## Searching crystals of space group P4/nmm for a wanted c-axis thermal expansion coefficient at 300 K

We look for a crystal with a c-axis thermal expansion coefficient at 300 K of 21.2 ×10⁻⁶/K, within 0.8 ×10⁻⁶/K. There are 11 crystals of space group P4/nmm to choose from. Each candidate is calculated on its own, with PBEsol in VASP 6.6.1.

Earlier calculations provide one more number per candidate, the Debye temperature. See the table.

| candidate | elastic Debye temperature (K) |
|---|---|
| SrClF | 317.5 |
| CsLiSe | 188.1 |
| KLiSe | 271.3 |
| KCdBi | 137.9 |
| HfSiO | 494.8 |
| HfSnSe | 285.5 |
| ZrSiS | 562.3 |
| RbLiSe | 221.2 |
| NaAlSi | 379.2 |
| HfGeS | 403.9 |
| WMo | 408.3 |

For crystals of space group P4/nmm, earlier results show that a higher Debye temperature mostly goes with a smaller c-axis thermal expansion coefficient at 300 K. We use this to pick the next candidate. Candidate 1 is KCdBi. We get a c-axis thermal expansion coefficient at 300 K of 30.8 ×10⁻⁶/K. The result is too high. Next comes a crystal with a higher Debye temperature. We take KLiSe (271.3 K) and get 25.5 ×10⁻⁶/K. We draw a straight line through the last two results. It points to a Debye temperature of about 379.5 K. The closest remaining crystal is NaAlSi (379.2 K). Its result is 24.2 ×10⁻⁶/K. This is too high. So we pick a crystal with a higher Debye temperature: WMo, with 408.3 K. It gives 4.3 ×10⁻⁶/K. A straight line through the last two results reaches the target at a Debye temperature of about 383.6 K. The nearest remaining candidate is HfGeS, with 403.9 K. We get 7.2 ×10⁻⁶/K. We made five runs toward the target of 21.2 ×10⁻⁶/K. None of them found the wanted crystal. By the search rule and these results, its Debye temperature should be between 379.2 K and 403.9 K. There is no untried candidate in this range. The closest was NaAlSi, with 24.2 ×10⁻⁶/K.